### Biaxial strain in the (0001) plane needed for a chosen strain normal to the plane in CaHfAs2 (R-3m)

The aim here is to find the biaxial strain in the (0001) plane at which CaHfAs2 (R-3m) has a strain normal to the plane of 0.7 %, to within 0.1 %. The runs were done with MACE-MPA-0 in MACE. Bear in mind that we can only look at -1, -0.5, +0.5 and +1 %, since those are the settings for which runs can be done here.

A first calculation at +0.5 % yields −0.4 %. The value so far is too low. Since a crystal that is stretched in a plane usually gets thinner across it, the next setting to try is −1 %, which gives 0.7 %. The search is finished: the result lies within the tolerance, reached in two runs.